Which of 12 crystals that contain bromine reaches a band gap of 2.389 eV, within 0.100 eV? Candidates are calculated one after another with PBEsol in GPAW. Earlier calculations provide the following mean nearest-neighbour distances for the candidates.

```
candidate    structure  mean nearest-neighbour distance (Å)
CsTiBr3       P6_3/mmc                                2.842
SrCaAsBr        P4/mmm                                3.034
CsPbBr2Cl       P4/mmm                                3.106
K2TlSbBr6        Fm-3m                                3.062
ZnHgAsBr           R3m                                2.503
Cs3CoBr5        I4/mcm                                2.910
PbBrF           P4/nmm                                2.746
KInBr2           P-3m1                                3.267
LiCrPBr           P3m1                                2.511
Cs3I2Br           Cmmm                                3.779
Rb2OsBr3Cl3       Fmm2                                2.652
CsGeI2Br          Pmm2                                2.974
```

In earlier results for crystals that contain bromine, the mean nearest-neighbour distance and the band gap mostly rise together. A candidate with a larger mean nearest-neighbour distance is therefore expected to have a larger band gap. The first candidate is Cs3CoBr5, with a band gap of 0.779 eV. To raise the value, KInBr2 (mean nearest-neighbour distance 3.267 Å, so larger) is tried: 2.444 eV. That meets the target within the tolerance. This crystal is the one sought, and the search ends here.